On the choice of pressure for a specified product of resistivity and mean free path in ScB2 (P6/mmm)

The target is a product of resistivity and mean free path of 9.6 ×10⁻¹⁶ Ω m² for ScB2 (P6/mmm), with a tolerance of 0.1 ×10⁻¹⁶ Ω m². The pressure is varied between runs, each calculated with PBE in VASP 6.6.1. At settings other than 0, 3, 6 and 12 GPa, no runs could be done.

The search begins at 0 GPa, where the result is 10.0 ×10⁻¹⁶ Ω m². The value from the first run is too high, and that run used the extreme setting. Accordingly, the search continues on the one remaining side with 6 GPa, which gives 9.8 ×10⁻¹⁶ Ω m².

A straight line fitted through the two latest points meets the target near 12.0 GPa. The closest setting available, 12 GPa, yields 9.6 ×10⁻¹⁶ Ω m². This result is close enough to the target of 9.6 ×10⁻¹⁶ Ω m², so the search stops here, after three runs in total.